Which of 13 crystals of four elements has a maximum zone-centre phonon frequency without LO shift of 693.60 cm⁻¹, within 20.00 cm⁻¹? The maximum zone-centre phonon frequency without LO shift is calculated with PET-OMat-S in UPET, one candidate at a time. For each candidate, the volume per atom from previous calculations is given in the table below.

| candidate | structure | volume per atom (Å³) |
|---|---|---|
| In2Co3Pd3Sb2 | Pmm2 | 17.63 |
| Gd2TiCoO6 | Fm-3m | 11.48 |
| MgCo6Si3Ge3 | P-6m2 | 12.53 |
| TiNb2CN2 | P-3m1 | 10.73 |
| Mg5TeSeS3 | R3m | 25.89 |
| NiAgSe2S2 | P2/m | 19.33 |
| Al5Sb3AsP | R3m | 26.86 |
| Al2In3Sb3As2 | Imm2 | 31.09 |
| Al2SnPbO6 | P4/mmm | 10.78 |
| Ta2NbSi2Ge4 | C222 | 15.88 |
| Mg2CdCuO4 | Pm | 13.23 |
| HfVCr4C4 | C2/m | 10.40 |
| CuAu2Br2Cl | P3m1 | 21.74 |

In earlier results for crystals of four elements, the maximum zone-centre phonon frequency without LO shift is mostly lower when the volume per atom is larger. This relation is used to select the next candidate.

1. The search starts with CuAu2Br2Cl, which gives 161.86 cm⁻¹.
2. The result is too low. The next candidate, HfVCr4C4, has a smaller volume per atom (10.40 Å³) and gives 709.65 cm⁻¹.

The search ends here, since this crystal meets the target within the tolerance.